A minimum direct gap of 4.829 eV, within 0.010 eV, was sought for K4NaCl5 (R-3m) by varying the biaxial strain in the (0001) plane. All runs were performed with PBE in SIESTA 5.4.2. Results can be obtained at -1.2, 0, +1.2 and +2.4 %, and at no other settings.

The first run, at 0 %, gave 4.985 eV. The result exceeds the target. Since one run cannot indicate the direction, a further run was made at +2.4 %, which yielded 4.830 eV. This lies within the tolerance, and the search was ended after two runs.